Choice of share of Ir replaced by Rh for a required lattice parameter a in Ir (fcc)

Task: find the share of Ir replaced by Rh at which the lattice parameter a of Ir (fcc) reaches 3.806 Å, within 0.002 Å. Calculations use PBEsol in Quantum ESPRESSO. The calculations cover 0, 25, 50, 75 and 100 %. No other settings are available.

Run 1 at 75 % gives 3.794 Å. That is too low. One run does not show which way to go, so a second run is made at 50 %. It gives 3.805 Å. This falls within the tolerance, and the search is done.